This search covers 10 crystals of space group Amm2. The aim is a formation energy of −2.89 eV/atom, with a tolerance of 0.10 eV/atom, and the formation energy is computed with SevenNet-0 in SevenNet 0.13.0 for one candidate at a time. Below are the values of mean nearest-neighbour distance for all candidates, as obtained in earlier calculations.

| candidate | mean nearest-neighbour distance (Å) |
|---|---|
| Sr2Pd4BiAsP2 | 2.661 |
| Sn15C | 2.713 |
| CsRbCu2O4 | 2.100 |
| MgHg3Se2S2 | 2.582 |
| Sr2TaBiO6 | 2.081 |
| RbLaHf2O6 | 2.206 |
| FeNiB2 | 1.953 |
| KScTi2O6 | 1.976 |
| BaCaLi2Zn2 | 2.995 |
| MgCd3Se2S2 | 2.563 |

Within crystals of space group Amm2, earlier results link a larger mean nearest-neighbour distance to a higher formation energy in most cases. This relation shapes the choice of candidates.

A first run for CsRbCu2O4 yields −1.03 eV/atom.

That is too high, so the next candidate should have a smaller mean nearest-neighbour distance. We chose KScTi2O6, whose mean nearest-neighbour distance is 1.976 Å, and it gives −2.93 eV/atom.

The result lies close enough to −2.89 eV/atom, which makes this crystal the one we wanted. The search ended after two runs.